Among crystals that contain tantalum, one with the right formation energy

One by one, 12 crystals that contain tantalum can be calculated with PBE+D3(BJ) in VASP. The question is which of them has a formation energy of -1.1749 eV/atom, within 0.0400 eV/atom.

We already have the mean atomic mass of each crystal, as listed here.

```
candidate,structure,mean atomic mass (u)
TaTe2,P6_3mc,145.4
ZrTaS4,P2/m,66.7
TaPt3Se6S2,Pm,108.7
ZrTaTe2S2,P2/m,98.6
Zr2HfTaS8,P2/m,66.5
Ta3MoS8,Cm,74.6
Ta2Mo2Te3S5,Cm,91.4
Zr2HfTaTe8,P2/m,130.2
HfTa2MoSe8,P3m1,105.7
TaAsCl,P-3m1,97.1
TaW2MoS8,P-6m2,75.1
YTaCl8,P2,55.3
```

Within crystals that contain tantalum, earlier results link a higher mean atomic mass to a higher formation energy in most cases. That link steers the choice.

1. The first candidate is TaW2MoS8, with a formation energy of -1.0052 eV/atom.
2. The result lies above the target. We move to a crystal with a lower mean atomic mass, Zr2HfTaS8 (66.5 u), and get -1.5136 eV/atom.
3. A straight-line estimate from the last two runs calls for a mean atomic mass of around 72.2 u. Next comes Ta3MoS8, the nearest remaining candidate at 74.6 u, which gives -1.1250 eV/atom.
4. If the last two results are joined by a straight line, the target falls at a mean atomic mass of roughly 73.6 u. Of the remaining crystals, ZrTaS4 (66.7 u) is nearest, and it yields -1.3830 eV/atom.

After four runs, the search stops here. The pattern in the data, together with the rule behind the search, places the wanted mean atomic mass somewhere between 66.7 u and 74.6 u. None of the remaining candidates lies in that interval, and the best result so far is -1.1250 eV/atom, for Ta3MoS8.